Question: at what pressure is the lattice parameter a of Al2InAs2P (I-4m2) equal to 4.0512 Å, within 0.0020 Å? Method: r2SCAN calculations with VASP. Keep in mind that runs can be done at 0, 0.5, 1 and 2 GPa and nowhere in between.

The search begins at 0 GPa, which gives 4.0599 Å. The value is too high. Since pressure usually shortens the lattice parameters, the next setting to try is 0.5 GPa, which gives 4.0512 Å. This meets the target within the tolerance, and the search ends.